## Setting the electron affinity of LiAlO2 (R-3m) through the thickness of a film with (11-20) faces

Target: an electron affinity of 2.080 eV for LiAlO2 (R-3m), within 0.020 eV. The setting varied is thickness of a film with (11-20) faces, and each run is carried out with revPBE in SIESTA 5.4.2. Structural relaxation was carried out separately, using PBE, before the properties were calculated. The permitted settings are fixed at 4.2, 5.7, 7.1 and 8.5 Å, and no other values can be requested.

At 4.2 Å, the initial run yields 2.561 eV.

The first run used a setting at the end of the available range, and its result was too high. Only settings on one side therefore remain, and the next to try is 5.7 Å, which gives 2.226 eV.

This moves towards the target without reaching it. Continuing in the same direction, 8.5 Å gives 2.072 eV.

With this value inside the tolerance, the workflow finishes.